Goal: the biaxial strain in the (0001) plane at which the density of MgZn2S3 (P3m1) reaches 3.54 g/cm³, within 0.01 g/cm³. Calculations with LDA in VASP 6.6.1 answer this. Only the settings 0, +1, +2 and +3 % are available for runs.

Starting at +2 % gives 3.44 g/cm³. So far the result is too low, and stretching a crystal usually lowers its density. The search therefore moves to 0 %, giving 3.53 g/cm³. This is within tolerance of the target, so the search ends.